Task: find the biaxial strain in the (001) plane that brings the volume per atom of MgZnO2 (Pmn2_1) to 12.22 Å³. The result may deviate by 0.01 Å³. We compute with PBE in SIESTA. The available settings are -0.8, 0, +0.8 and +1.6 %. No others can be used.

The search begins at 0 %. This gives 12.32 Å³. The value so far is too high. We know that stretching a crystal usually gives it more volume. The next setting is therefore -0.8 %. It gives 12.22 Å³. This is close enough. The search is complete after two runs.